Using PET-MAD-S 1.6 in UPET 0.3.1, I searched 12 films that contain strontium for a surface energy of 1.19 J/m², within 0.03 J/m², one calculation at a time. I started from earlier calculations, which provide the mean nearest-neighbour distance of every candidate, as listed below.

| candidate | crystal structure | film | mean nearest-neighbour distance (Å) |
|---|---|---|---|
| SrCa2F6(10-10) | P-3m1 | 10.2 Å | 2.278 |
| SrPd2P2(100) | I4/mmm | 8.4 Å | 2.479 |
| SrHfBiSb(11-20) | R3m | 4.3 Å | 2.938 |
| SrC2(110) | I4/mmm | 11.6 Å | 1.761 |
| SrCaTi2O6(100) | I-42m | 5.4 Å | 1.950 |
| SrCaCu2Sb2(11-20) | P-3m1 | 9.0 Å | 2.761 |
| SrAg4As2(10-11) | R-3m | 11.8 Å | 2.681 |
| SrF2(311) | fluorite | 10.6 Å | 2.370 |
| SrZrPI(11-20) | R3m | 6.0 Å | 2.778 |
| SrLa(11-20) | WC type | 3.9 Å | 3.677 |
| BaSrBi(100) | I4/mmm | 5.1 Å | 3.411 |
| Sr2MgB2O6(100) | C2/m | 3.9 Å | 1.652 |

To pick the next candidate, I leaned on a pattern seen in earlier results for films that contain strontium: where the mean nearest-neighbour distance is larger, the surface energy is mostly lower.

First up is SrZrPI(11-20), with a surface energy of 0.61 J/m². The value is too low, so the next candidate has a smaller mean nearest-neighbour distance: SrC2(110), at 1.761 Å, giving 0.40 J/m². That step with SrC2(110) took me further from the target, which shows that the mean nearest-neighbour distance is not everything. The search goes on. Falling short of the target, I turned to a crystal with a smaller mean nearest-neighbour distance, Sr2MgB2O6(100) at 1.652 Å. It gives 1.17 J/m². That meets the target of 1.19 J/m², so this crystal is the one.